Using CP2K with LDA, we screen 11 crystals of space group R-3 that contain oxygen one by one for a band gap of 1.183 eV within 0.090 eV.

The formation energy of each candidate is known from earlier calculations, as listed below.

```
candidate  formation energy (eV/atom)
CdSnO3                        -1.6043
CaSnO3                        -2.5004
CaPbO3                        -2.0778
MgSnO3                        -2.2780
MgTiO3                        -3.2447
CdTiO3                        -2.5494
Y2SnPbO6                      -2.6476
CaGeO3                        -2.5676
MgZrB2O6                      -3.0681
MgTiB2O6                      -2.9561
CaTiO3                        -3.4636
```

For crystals of space group R-3 that contain oxygen, earlier results link a higher formation energy mostly to a smaller band gap. This guides the selection.

First, CaGeO3 is calculated: 4.160 eV. Too high. A higher formation energy is needed, so CdSnO3 (formation energy -1.6043 eV/atom) is calculated, giving 1.132 eV. This is the crystal sought, found after two runs.